## Screening crystals that contain carbon for a prescribed density

The aim is to find, among 11 crystals that contain carbon, a crystal whose density is 10.80 g/cm³ within 0.30 g/cm³. Each candidate is calculated in turn with PET-OMat-S in UPET. The mean atomic mass of each candidate is already known and is listed below.

| candidate | mean atomic mass (u) |
|---|---|
| Zr2Hf4CN5 (Cm) | 82 |
| TiVC2 (P4/mmm) | 31 |
| GeSnC6 (P-42m) | 33 |
| Hf3V2CN4 (R3m) | 71 |
| ZrSi5SnC5 (P3m1) | 34 |
| Si2Ge5C (P3m1) | 54 |
| ZrNbC2 (R-3m) | 52 |
| Zr8Al4CN3 (P-3m1) | 56 |
| NbAlC2 (P-6) | 36 |
| Cr3CN2 (Immm) | 33 |
| HfTaWC3 (I4mm) | 97 |

The choice of candidates is guided by earlier results for crystals that contain carbon. In these, the density is mostly higher when the mean atomic mass is higher.

For GeSnC6, the first candidate, the density is 5.70 g/cm³. The value lies below the target. The next choice is Hf3V2CN4, with a higher mean atomic mass of 71 u. It gives 10.88 g/cm³. The crystal therefore meets the target. No further candidates were examined.